For InP (zinc blende), the pressure was sought at which the band gap equalled 1.541 eV to within 0.020 eV. All runs used G0W0@PBE in VASP. The structures were not relaxed in these runs. They had been relaxed earlier with PBEsol. Runs were restricted to 0, 2, 4 and 6 GPa.

Run one was done at 0 GPa and gave 1.196 eV. The search started from an end setting, where the value was found to be too low. This left settings on one side only. 2 GPa followed and yielded 1.379 eV.

A linear estimate from the last two results put the target at about 3.8 GPa. The run was made at 4 GPa, the closest setting, and gave 1.540 eV. That value lay within the tolerance, and the search was closed.